### Matching a target substitution energy within a set of palladium-doped crystals

The question here is which of 13 palladium-doped crystals has a substitution energy of 5.5 eV, within 0.3 eV, where the substitution energy is calculated with PBE in VASP 6.6.1 one candidate at a time. From previous calculations we already know the distance to the site's neighbours of each candidate. These values are listed here.

<table>
<tr><th>candidate</th><th>crystal structure</th><th>defect</th><th>mean distance to neighbours (Å)</th></tr>
<tr><td>TiO2</td><td>Pnma</td><td>Pd-doped, cell of 24 atoms</td><td>1.96</td></tr>
<tr><td>Ni</td><td>fcc</td><td>Pd-doped, cell of 27 atoms</td><td>2.54</td></tr>
<tr><td>Fe3Co2Ni</td><td>P4/mmm</td><td>Pd-doped, cell of 24 atoms</td><td>2.60</td></tr>
<tr><td>Ir</td><td>fcc</td><td>Pd-doped, cell of 27 atoms</td><td>2.76</td></tr>
<tr><td>Al6CuAg</td><td>Pmmm</td><td>Pd-doped, cell of 32 atoms</td><td>2.78</td></tr>
<tr><td>YGa5Co</td><td>P4/mmm</td><td>Pd-doped, cell of 28 atoms</td><td>2.58</td></tr>
<tr><td>NiRu</td><td>R-3m</td><td>Pd-doped, cell of 32 atoms</td><td>2.66</td></tr>
<tr><td>SrCu2Sb2</td><td>Cmme</td><td>Pd-doped, cell of 30 atoms</td><td>2.72</td></tr>
<tr><td>Li2TaNbO6</td><td>R3</td><td>Pd-doped, cell of 40 atoms</td><td>2.35</td></tr>
<tr><td>Al8CoCuRu2</td><td>P4/mmm</td><td>Pd-doped, cell of 48 atoms</td><td>2.57</td></tr>
<tr><td>Ca4Ag2PbBi</td><td>R-3m</td><td>Pd-doped, cell of 32 atoms</td><td>3.50</td></tr>
<tr><td>Al6Cu2Ru</td><td>P-3m1</td><td>Pd-doped, cell of 36 atoms</td><td>2.59</td></tr>
<tr><td>Al2NiAgRu</td><td>I4mm</td><td>Pd-doped, cell of 25 atoms</td><td>2.72</td></tr>
</table>

To pick candidates, we rely on what earlier results for palladium-doped crystals show: those with a larger distance to the site's neighbours mostly have a lower substitution energy.

A first calculation for Pd-doped Al8CoCuRu2 gives a substitution energy of 0.4 eV. Because the result is too low, we choose Pd-doped TiO2 next, whose distance to the site's neighbours of 1.96 Å is smaller. Its value is 10.1 eV. From a straight line through the previous two points, the target should correspond to a distance to the site's neighbours near 2.25 Å. Pd-doped Li2TaNbO6, with 2.35 Å, is the closest candidate left and comes out at 5.4 eV. This crystal meets the tolerance, and the search closes after three runs.